Lattice parameter b of CdNiO4 (Amm2) as a function of pressure

We search for the pressure that brings the lattice parameter b of CdNiO4 (Amm2) to 2.9647 Å ± 0.0050 Å, using vdW-DF-C09 in SIESTA. Only 0, 5, 10 and 15 GPa can be used as settings for the runs.

Starting from 15 GPa gives 2.9030 Å. The value so far is too low. Since pressure usually shortens the lattice parameters, the next run uses 5 GPa, which gives 2.9669 Å. This is within the tolerance, so the search ends after two runs.